Here is a search problem. For TiPdSi2 (Pmc2_1), at which biaxial strain in the (100) plane does the volume per atom come to 14.630 Å³ within 0.010 Å³? The runs use PBEsol in SIESTA 5.4.2. Only the settings -1, -0.5, 0, +0.5 and +1 % are open to us, so we work with these.

The first run, at 0 %, gives 14.573 Å³. With the result too low, we use a piece of physics: stretching a crystal usually gives it more volume. That puts the next setting at +0.5 %, and the calculation gives 14.630 Å³. This is within the tolerance, so the search ends here.